Search among 12 crystals of space group R3m for a transverse speed of sound of 3.11 km/s, within 0.08 km/s. Each transverse speed of sound is calculated separately, with MACE-MPA-0 in MACE 0.3.16. The mean atomic mass of each candidate is already known:

```
candidate     mean atomic mass (u)
B7Sb3P4                       40.3
Ge2TeSe                       88.0
Co2Ni2RuSi10                  41.1
In4CdAs4Te                    99.9
Ta2Co9Mo                      82.4
CoNi2Cu                       60.0
Ta2Nb2VC5                     65.9
SrHfO2                        74.5
ZrHfNO                        74.9
YTaW3Mo                      152.9
EuTlSeS                      116.8
LuYBiP                       126.0
```

Earlier results for crystals of space group R3m show a trend. Those with a higher mean atomic mass mostly have a lower transverse speed of sound. This guides the choice. First candidate: Ge2TeSe, giving 1.49 km/s. The result is below the target. So the next pick is B7Sb3P4, with a lower mean atomic mass of 40.3 u. It gives 3.59 km/s. By a linear estimate the target lies at a mean atomic mass near 51.2 u. Among those left, CoNi2Cu is closest (60.0 u). Its result: 3.09 km/s. The result is within the tolerance. The search ends with this crystal.